I look for a minimum direct gap of 0.720 eV, within 0.070 eV, among 9 crystals of space group F-43m. Each candidate is calculated separately with PBE in GPAW 26.7.0.

Known formation energies of the candidates, from earlier calculations:

```
candidate   formation energy (eV/atom)
BaSrHfTiO6                      -3.187
Y4MgZnSe8                       -1.627
KNaGeF6                         -2.704
CaCdCo4O8                       -1.281
K2ZrZnO4                        -1.996
LaScTiSnO6                      -2.787
NaLaMgMoO6                      -2.465
RbIO4                           -0.458
NaIO4                           -0.255
```

Earlier results for crystals of space group F-43m show that those with a higher formation energy mostly have a smaller minimum direct gap. I use this to choose candidates.

LaScTiSnO6 comes first. It gives 2.500 eV.

That is above the target. Next is Y4MgZnSe8, with a higher formation energy of -1.627 eV/atom. Result: 0.701 eV.

Done: Y4MgZnSe8, with 0.701 eV.